**Adjusting pressure to reach a chosen lattice parameter c in AlGa2BAs4 (Pm)**

This search looks for the pressure at which AlGa2BAs4 (Pm) reaches a lattice parameter c of 7.6533 Å, within 0.0090 Å. I ran the calculations with GFN1-xTB in tblite 0.8.0. I can only run calculations at the following settings: 0, 1.5, 3 and 6 GPa.

The first run, at 0 GPa, gave 7.7099 Å.

The last value was too high. Because pressure usually shortens the lattice parameters, I chose 3 GPa for the next run, and it gave 7.6122 Å.

The linear estimate from the two latest runs is 1.7 GPa. Taking the nearest setting, 1.5 GPa, I obtained 7.6589 Å.

The result lies within the tolerance of the target, so no further runs are needed.